**Screening crystals that contain tin for a chosen value of the band gap**

This section seeks, among 11 crystals that contain tin, one whose band gap is 0.26 eV within 0.05 eV. Each candidate is calculated in turn with optB88-vdW in SIESTA. Structural relaxation had already been done with PBE, and the calculations use those structures.

Listed below is the mean atomic mass of each candidate, which is already known.

| candidate | mean atomic mass (u) |
|---|---|
| SiGe2SnO8 (Pm) | 35 |
| Si2SnC3 (P3m1) | 35 |
| SnPbO3 (cubic perovskite) | 75 |
| Cd2Ni3Sn2 (C2/m) | 91 |
| Si5SnC6 (P3m1) | 28 |
| Ba3Ti2SnO9 (P4/mmm) | 51 |
| GeSn (zinc blende) | 96 |
| GeSn2C (P-4m2) | 81 |
| AlCoRuSn (P4mm) | 76 |
| BaAg2SnSe4 (I222) | 98 |
| Zn5Sn (R32) | 74 |

The choice of the next candidate draws on earlier results for crystals that contain tin: there, a higher mean atomic mass mostly accompanies a smaller band gap.

1. First, Si5SnC6 is calculated, giving a band gap of 0.98 eV.
2. Since the value is too high, a crystal with a higher mean atomic mass is chosen next. This is Ba3Ti2SnO9, with 51 u, and it gives 1.75 eV.
3. Moving away from the target, the result for Ba3Ti2SnO9 runs against the rule of thumb, and mean atomic mass evidently is not all that counts. The search goes on. Next comes BaAg2SnSe4, chosen for its higher mean atomic mass of 98 u because the last result was too high, and it yields 0.23 eV.

This meets the target: BaAg2SnSe4 gives 0.23 eV, reached after three runs.